Using PBEsol in GPAW, I search for the strain along [111] under uniaxial stress at which the minimum optical phonon frequency of BP (zinc blende) equals 814.99 cm⁻¹, within 0.50 cm⁻¹. For this question, I am limited to -1, -0.5, +0.5 and +1 %.

I start with a run at −0.5 % and obtain 813.62 cm⁻¹. This falls short of the target. To learn which way the value moves, I need a second run, and at +1 % I get 797.86 cm⁻¹. The value moved away from the target. Going the other way, to −1 %, I get 814.99 cm⁻¹. This result lies within the tolerance of the target value, so no further run is needed.